## Finding the pressure that gives V2O3 (R-3m) the wanted lattice parameter c

Calculations with GPAW at the PBEsol level are employed to determine the pressure at which the lattice parameter c of V2O3 (R-3m) equals 8.6909 Å within 0.0800 Å. Calculations are available only at 0, 2, 4 and 8 GPa, so the answer has to be drawn from these settings.

The first run, at 4 GPa, gives 7.7895 Å. The result so far was too low, and since pressure usually shortens the lattice parameters, the next run used 2 GPa, which gave 8.2319 Å.

Linear estimation from the two most recent results places the target near -0.1 GPa. The closest setting on offer is 0 GPa, where the result is 8.6932 Å. This meets the target: at 0 GPa the result is 8.6932 Å, reached after three runs.